Among 9 crystals that contain magnesium, one with a minimum direct gap of 1.29 eV, within 0.05 eV, is sought. Calculations with optB88-vdW in SIESTA are run one candidate at a time. These calculations start from structures relaxed with a different method, PBE.

The table below gives the mean atomic mass of each candidate, which is already known.

```
candidate          mean atomic mass (u)
MgZnO2 (Cm)                       30.42
MgCdC2S6 (R-3)                    35.31
Mg6Te5Se (P3m1)                   71.90
Mg2Zn3CdO6 (P3m1)                 37.76
MgCO3 (R-3c)                      16.86
MgHfN2 (I-42d)                    57.70
MgCdTe2 (P3m1)                    97.98
MgNb2O6 (P-42_1m)                 34.01
MgNb2O6 (Cmmm)                    34.01
```

Among crystals that contain magnesium, a higher mean atomic mass mostly goes with a smaller minimum direct gap. This follows from earlier results and guides the search.

MgZnO2 is the first candidate. It gives 2.03 eV. Too high. A crystal with a higher mean atomic mass is next. Mg2Zn3CdO6 has 37.76 u and gives 1.31 eV. This matches the target of 1.29 eV. The search stops with this crystal.